AlNi3 (Cu3Au type): setting the volume per atom through the choice of strain along [001] under uniaxial stress

The aim was a volume per atom of 11.402 Å³ for AlNi3 (Cu3Au type), to within 0.004 Å³, by adjusting the strain along [001] under uniaxial stress. The calculations used MEAM in LAMMPS 22 Jul 2025. It should be said that the calculations are restricted to 0, +0.8, +1.6 and +2.4 %.

At 0 %, the calculation gives 11.374 Å³. At this point the result is too low. It is known that stretching a crystal usually gives it more volume, so the search moves to +1.6 %. This gives 11.429 Å³. Drawing a straight line through the two most recent points puts the target near +0.81 %, so the next run is at +0.8 %, the closest setting available, and it yields 11.401 Å³. That is close enough to the target of 11.402 Å³, and the search concludes after three runs.